The goal is a minimum direct gap of 4.760 eV, within 0.200 eV. The candidates are 15 crystals that contain hafnium. We calculate them one after the other with LDA, using GPAW.

Each candidate has a known mean atomic mass. You find it in the following table.

| candidate | structure | mean atomic mass (u) |
|---|---|---|
| Hf4TiSi2SnO16 | P-4m2 | 49.70 |
| Hf2AgIrSn2 | R3m | 149.08 |
| HfO2 | CdI2 type | 70.16 |
| Hf2NbIrO8 | Cmm2 | 64.17 |
| Hf4CoIr3Sb4 | P-43m | 153.05 |
| Mg2HfTiO6 | R3 | 37.10 |
| Hf3SnO8 | Amm2 | 65.18 |
| Y4ZrHfSi2O14 | Cm | 41.16 |
| HfGeO4 | P-4m2 | 52.52 |
| ZrHf2Si2SnO12 | C2 | 45.28 |
| Hf3N4 | Fd-3m | 84.50 |
| NaLaHf2O6 | Fm-3m | 61.49 |
| HfSnO3 | R-3 | 69.04 |
| Sr2HfTiO6 | I4/m | 49.76 |
| HfIrSb | half-Heusler | 164.16 |

Among crystals that contain hafnium, the minimum direct gap is mostly smaller where the mean atomic mass is higher. This is known from earlier results. We choose candidates with it in mind. For HfGeO4, the first candidate, the minimum direct gap is 1.169 eV. The result is too low. Next comes a crystal with a lower mean atomic mass. We take Y4ZrHfSi2O14 (41.16 u) and get 4.636 eV. This value is close enough to 4.760 eV. We have found our crystal.